Worked example: which of the crystals of space group C2 that contain oxygen has the wanted mean nearest-neighbour distance

Our target is a mean nearest-neighbour distance of 1.446 Å, with a tolerance of 0.030 Å. The candidates are 9 crystals of space group C2 that contain oxygen. We compute their mean nearest-neighbour distances one by one with MACE-MPA-0 in MACE.

The table below gives the known mean atomic mass of every candidate.

| candidate | mean atomic mass (u) |
|---|---|
| Al2Ag2S3O | 48 |
| HfSi3O8 | 33 |
| GeSnO4 | 43 |
| Ti2SiO6 | 24 |
| LaYSi2O7 | 36 |
| FeCuP2O7 | 27 |
| CO2 | 15 |
| Mg8S3O5 | 23 |
| ScAlSi2O7 | 22 |

Earlier results give us a guide for crystals of space group C2 that contain oxygen. The mean atomic mass and the mean nearest-neighbour distance mostly rise together in them. So a higher mean atomic mass points to a larger mean nearest-neighbour distance.

A first calculation for Al2Ag2S3O yields a mean nearest-neighbour distance of 2.131 Å. The last result lies above the target. We pick CO2, since its mean atomic mass of 15 u is lower. Its result is 1.399 Å. That value is too low. A higher mean atomic mass should help, so we try ScAlSi2O7 (22 u). The result is 1.705 Å. Step one is to fix the range. By the search rule and the results so far, the mean atomic mass of the wanted crystal lies between 15 u and 22 u. Step two is to compare the untried candidates with this range. No candidate falls within it. The closest result stays with CO2, at 1.399 Å.